This section determines the strain along [001] under uniaxial stress for which the net spin moment per atom of Ti2Ta2Co5Ni (P4mm) is 0.09 μB within 0.01 μB. All runs use PBEsol in VASP 6.6.1. Runs are available at -2, -1, 0, +1 and +2 % and at no intermediate or further settings.

The first calculation is done at 0 % and gives 0.32 μB. The first value exceeds the target. To find which way to go, +1 % is tried next, which gives 0.33 μB. The value moved away from the target. The next run is therefore at -2 %, on the opposite side, and gives 0.08 μB. This meets the target: at -2 %, the value is 0.08 μB. Interpolated between the calculated points, the setting for exactly 0.09 μB is about -1.92 %.